Calculations in VASP with rev-vdW-DF2 give the effective hole mass of one candidate at a time. The search covers 11 crystals of space group P3m1. The target is 0.939 mₑ, within 0.040 mₑ. The minimum direct gap of every candidate is known from earlier calculations. Here they are.

| candidate | minimum direct gap (eV) |
|---|---|
| Hf4SeS7 | 1.306 |
| Mo2TeSe2S | 0.752 |
| W3MoTeSe7 | 0.991 |
| CdSn3O4 | 0.787 |
| Ag2PbPI | 0.689 |
| ZrSn3Se5S3 | 0.832 |
| ScGeSb3Te7 | 0.450 |
| SnPb2I6 | 1.919 |
| Y2GeSb2Te7 | 0.591 |
| WMoTe2S2 | 1.262 |
| YGeSb3Te7 | 0.432 |

For crystals of space group P3m1, earlier results help. When the minimum direct gap is larger, the effective hole mass is mostly larger as well. The choice follows this trend.

First up: CdSn3O4, with an effective hole mass of 0.490 mₑ. This falls short. A larger minimum direct gap should help, so WMoTe2S2 is tried. Its minimum direct gap is 1.262 eV, its result 0.941 mₑ. The result matches 0.939 mₑ within the tolerance. The search among the crystals stops here.